### Which biaxial strain in the (111) plane gives YZn (CsCl type) the wanted density

At which biaxial strain in the (111) plane does the density of YZn (CsCl type) come to 5.663 g/cm³, within 0.020 g/cm³? This was answered with PBE calculations in CP2K. Runs were possible only at -2, -1, 0, +1 and +2 %.

The search started at -2 %, which gave 5.733 g/cm³. The last value came out too high. As stretching a crystal usually lowers its density, the appropriate side was clear, and 0 % produced 5.572 g/cm³. A straight line through the last two runs reached the target at about -1.1 %. The nearest available setting, -1 %, gave 5.653 g/cm³. That met the target of 5.663 g/cm³ within the tolerance, which closed the search.